At which biaxial strain in the (001) plane does the Fermi velocity of TiVCo2 (Pmm2) come to 2.315 ×10⁵ m/s? The answer is found by calculations with LDA in CP2K. A deviation of up to 0.007 ×10⁵ m/s is accepted. The calculations start from structures that had already been relaxed with PBE. Only the settings -1.2, 0, +1.2 and +2.4 % are available for runs.

The first run is at 0 %. It gives 2.354 ×10⁵ m/s. This value is too high. A single run does not show which direction lowers it. A second run is therefore made at +2.4 %. It gives 2.266 ×10⁵ m/s.

A straight line through the last two runs reaches the target at about +1.1 %. The nearest available setting is +1.2 %. The run at +1.2 % gives 2.312 ×10⁵ m/s. The target of 2.315 ×10⁵ m/s is reached within the tolerance. The search stops after three runs.

The runs described above are listed below in chronological order.

```json
[
  {"strain (%)": 0, "mean Fermi velocity (×10⁵ m/s)": 2.354},
  {"strain (%)": 2.4, "mean Fermi velocity (×10⁵ m/s)": 2.266},
  {"strain (%)": 1.2, "mean Fermi velocity (×10⁵ m/s)": 2.312}
]
```